The question is which of 13 crystals that contain rubidium has a transverse speed of sound of 1.30 km/s, within 0.08 km/s. The transverse speed of sound is calculated one candidate at a time with PBEsol in VASP.

Earlier calculations provide one volume per atom per candidate. The table lists these values.

| candidate | structure | volume per atom (Å³) |
|---|---|---|
| RbInSe2 | R-3m | 28.28 |
| RbCl | rock salt | 35.02 |
| CsRb3H4 | Pm-3m | 27.43 |
| Rb2MoO4 | spinel | 19.31 |
| CsRb3I2Br2 | I4mm | 38.80 |
| Rb2NbBiO6 | Fm-3m | 13.95 |
| Rb2AgBiCl6 | Fm-3m | 29.95 |
| Rb2PtH6 | Fm-3m | 16.61 |
| RbSrCO3F | P-6m2 | 16.44 |
| Rb2BrCl | P4/mmm | 37.72 |
| RbAlC2O6 | R-3 | 12.15 |
| RbLiS | P4/nmm | 22.86 |
| RbCdF3 | cubic perovskite | 17.29 |

For crystals that contain rubidium, earlier results link the volume per atom and the transverse speed of sound. Where the volume per atom is larger, the transverse speed of sound is mostly lower. This guides the selection.

First, Rb2NbBiO6 is calculated. The result is 3.86 km/s. The value is above the target. The next candidate needs a larger volume per atom. CsRb3I2Br2 has 38.80 Å³ and gives 1.36 km/s. CsRb3I2Br2 meets the target with 1.36 km/s. The search took two runs.